**Matching a given transverse speed of sound among crystals that contain cadmium**

The aim is to find which of 8 crystals that contain cadmium has a transverse speed of sound of 2.0 km/s, within 0.1 km/s. The transverse speed of sound is calculated for one candidate at a time with vdW-DF-C09 in SIESTA.

The mean atomic mass of each candidate is already known and is listed below.

| candidate | mean atomic mass (u) |
|---|---|
| CdSb2 (Pna2_1) | 118.64 |
| CdMoSiO6 (P312) | 36.94 |
| HfCd2 (cubic Laves) | 134.44 |
| Cd2Si (antifluorite) | 84.30 |
| HfCdMoO6 (P312) | 53.65 |
| CsKCdSe2 (P-4m2) | 88.47 |
| Ca4ZnCdN4 (Cmmm) | 39.41 |
| CdPbSeS (R3m) | 107.66 |

In selecting candidates, use was made of the observation that crystals that contain cadmium with a higher mean atomic mass mostly have a lower transverse speed of sound, according to earlier results.

The search begins with CdMoSiO6, which gives 3.2 km/s. Since the result is too high, CsKCdSe2 is chosen next for its higher mean atomic mass of 88.47 u. Its calculated value is 1.3 km/s. Since the result is too low, HfCdMoO6 is chosen next for its lower mean atomic mass of 53.65 u. Its calculated value is 2.7 km/s. The result lies above the target, so Cd2Si, whose mean atomic mass is higher at 84.30 u, is calculated next. It yields 1.7 km/s. The search ended without a result. On the evidence of the computed values and the rule that guided the selection, the sought crystal would have a mean atomic mass between 53.65 u and 84.30 u, but none of the remaining untried candidates falls within that range. The closest value obtained was that of Cd2Si, at 1.7 km/s.